**Matching a desired maximum zone-centre phonon frequency without LO shift across crystals that contain caesium**

We seek, among 13 crystals that contain caesium, a crystal whose maximum zone-centre phonon frequency without LO shift equals 177.81 cm⁻¹ to within 10.00 cm⁻¹, calculating the maximum zone-centre phonon frequency without LO shift of each candidate in turn with UPET using PET-OMat-S. Earlier calculations provide the volume per atom for every candidate, as summarised below.

| candidate | volume per atom (Å³) |
|---|---|
| Cs3NbAl2Ge3 (P-62m) | 35.117 |
| CsNaGeAs2 (Ima2) | 35.808 |
| Cs2SnI4Br2 (I4/mmm) | 46.117 |
| Cs2NaMoF6 (Fm-3m) | 18.430 |
| CsSrF3 (cubic perovskite) | 22.544 |
| Cs2SnBr6 (Fm-3m) | 39.838 |
| CsZn4AsN2 (P4/mmm) | 18.047 |
| CsFeMoP2 (I-4m2) | 23.053 |
| CsFeNiAs2 (I-4m2) | 22.362 |
| Cs2GePbBr6 (P4/mmm) | 39.602 |
| Cs2SnPbCl6 (P4/mmm) | 36.784 |
| CsCu2Br3 (Cmcm) | 30.715 |
| CsMo2O6 (Fd-3m) | 15.684 |

The choice of candidates was guided by earlier results for crystals that contain caesium, in which a larger volume per atom is mostly accompanied by a lower maximum zone-centre phonon frequency without LO shift.

Cs2SnBr6 is taken as the first candidate and yields 195.60 cm⁻¹. The value lies above the target, which points to a candidate whose volume per atom is larger. For Cs2SnI4Br2, with 46.117 Å³, the result is 183.82 cm⁻¹. This crystal is therefore the one that was sought, and the search ended there.